Question: which strain along [11-20] under uniaxial stress brings the uniaxial stress of AlBPN (P3m1) to -3.41 GPa, within 0.30 GPa? Method: PBEsol in Quantum ESPRESSO. No setting other than -1, -0.5, +0.5 and +1 % is open for a run.

The first run, at +1 %, gives 3.32 GPa. So far the result is too high. Since more stretching needs more tensile stress, the search moves to -0.5 %. The value there is -1.74 GPa.

A straight line through the last two runs reaches the target at about -1.00 %. The nearest available setting is -1 %. It gives -3.51 GPa. The result meets the target within the tolerance. No further runs are needed.